I looked for the pressure at which TaNb2VN4 (Pmm2) has a lattice parameter a of 2.882 Å, within 0.001 Å. The runs used PBEsol in GPAW. We can only run it at 0, 3, 6 and 9 GPa.

The starting point was 0 GPa, which gave 2.892 Å. So far the value is too high. Since pressure usually shortens the lattice parameters, the next setting should be 6 GPa. It gives 2.874 Å. From the last two runs, a linear estimate gives roughly 3.3 GPa. So I ran 3 GPa, the nearest setting. That gave 2.883 Å. This lies within the tolerance of the target. The search took three runs.